Here we ask which of 12 films with (11-20) faces comes within 0.05 J/m² of a surface energy of 0.41 J/m². Calculations with PET-OMat-S+D3(BJ) in UPET 0.3.1 are run for one candidate after another.

From earlier calculations, we already know the mean nearest-neighbour distance of each candidate. The table below lists these values.

```
candidate           crystal structure    film  mean nearest-neighbour distance (Å)
ZnCd3Te2Se2(11-20)               P3m1   6.7 Å                               2.6179
Al5As2P3(11-20)                   R3m   3.9 Å                               2.3379
LaGdO3(11-20)                    P3m1   3.8 Å                               2.1898
BaSrO2(11-20)                    R-3m   9.6 Å                               2.5165
CdHgS2(11-20)                    P3m1   8.3 Å                               2.5037
Y2Ni2SiTe(11-20)                  R3m   4.3 Å                               2.4474
AlBPN(11-20)                     P3m1   6.3 Å                               1.6971
Zn2HgTe3(11-20)                  P3m1   6.6 Å                               2.6450
TiSiC2(11-20)                  P6_3mc   6.5 Å                               1.8699
Al3SbAs2(11-20)                  P3m1   6.2 Å                               2.4858
MgSe(11-20)                  wurtzite   4.2 Å                               2.5161
GaInSbAs(11-20)                   R3m  10.8 Å                               2.5527
```

We can use what earlier results tell us about films with (11-20) faces. In these, the ones with a larger mean nearest-neighbour distance mostly have a lower surface energy, and this steers the search.

1. First up is AlBPN(11-20). Its surface energy is 1.66 J/m².
2. That is too high, so next we take a crystal with a larger mean nearest-neighbour distance: Al5As2P3(11-20), whose mean nearest-neighbour distance is 2.3379 Å. It gives 0.88 J/m².
3. Too high. The next candidate should have a larger mean nearest-neighbour distance, so we pick GaInSbAs(11-20), with 2.5527 Å, and get 0.66 J/m².
4. The value lies above the target, so we turn to Zn2HgTe3(11-20), whose mean nearest-neighbour distance of 2.6450 Å is larger. It comes out at 0.37 J/m².

This crystal matches the target of 0.41 J/m², so the search ends after four runs.